Using PET-OMAD-S in UPET, we look for the strain along [111] under uniaxial stress that brings the density of WMo (CsCl type) to 15.095 g/cm³, with a tolerance of 0.020 g/cm³. The available settings are limited to -4.5, -3, -1.5 and 0 %.

Starting at 0 %, the result is 14.986 g/cm³.

Our current value is too low, and stretching a crystal usually lowers its density. The search therefore moves to -3 %, which gives 15.138 g/cm³.

From a straight line through the previous two runs, the estimate is about -2.2 %. The next run is at -1.5 %, as near to it as we can get, giving 15.059 g/cm³.

Between the neighbouring settings -3 % and -1.5 %, the results bracket the target of 15.095 g/cm³, but neither lies within the tolerance. So no available setting works here. The nearest is -1.5 %, giving 15.059 g/cm³, and a straight line between the two results suggests the target would be met at about -2.2 %.